### A crystal among crystals that contain selenium with the target band gap

I went looking among 9 crystals that contain selenium for one with a band gap of 0.435 eV (tolerance 0.100 eV), running Quantum ESPRESSO 7.5 with LDA on one candidate after another. The atomic positions and cells were taken from a prior r2SCAN relaxation.

Here are the candidates with their mean atomic mass, which I had beforehand:

\begin{tabular}{lrr}
\hline
candidate & structure & mean atomic mass (u) \\
\hline
GaCd2AgSe2S2 & Fmm2 & 78 \\
Mg3CdSeS3 & Amm2 & 45 \\
CdHg3Se4 & R3m & 129 \\
MgHgSe2 & I-42d & 96 \\
Na4Mg2SeS3 & Fmm2 & 32 \\
Li3TaSe3S & R3m & 59 \\
Cd2Pb3Se5 & C2/m & 124 \\
InCuSe2 & P-4m2 & 84 \\
MgZn2Se2S & Imm2 & 58 \\
\hline
\end{tabular}

From what we already know about crystals that contain selenium, a smaller band gap usually comes with a higher mean atomic mass. That guided the next pick. For MgHgSe2, my first calculation, I got 0.554 eV. The result exceeded the target, and a candidate with a higher mean atomic mass was chosen, Cd2Pb3Se5 at 124 u. This gave 0.349 eV. So this is the crystal I was looking for, and I stopped after two runs.